Screening crystals that contain tantalum by volume per atom

The search covers 8 crystals that contain tantalum. The goal is a volume per atom within 0.300 Å³ of 20.443 Å³, computed with rev-vdW-DF2 in CP2K for one candidate after another.

The mean atomic mass of each candidate is known in advance and given below.

```
candidate   structure  mean atomic mass (u)
TaS2         P6_3/mmc                 81.69
TaMo3Te6S2      P-6m2                108.21
TiTaSi          P-62m                 85.63
TaWN2            Pmm2                 98.20
Ta2SiGe          Pmmm                115.65
TaW3Se6S2        P3m1                105.87
K2TaNbO6       P4/mmm                 44.80
TaSiP          P4/nmm                 80.00
```

Among crystals that contain tantalum, a higher mean atomic mass has mostly gone with a larger volume per atom in earlier results, and the search uses this. The search starts with TaSiP, which yields 15.177 Å³. This is too low, so the next candidate has a higher mean atomic mass: TaW3Se6S2, at 105.87 u. It gives 20.488 Å³. This is the crystal the search was looking for. It took two runs.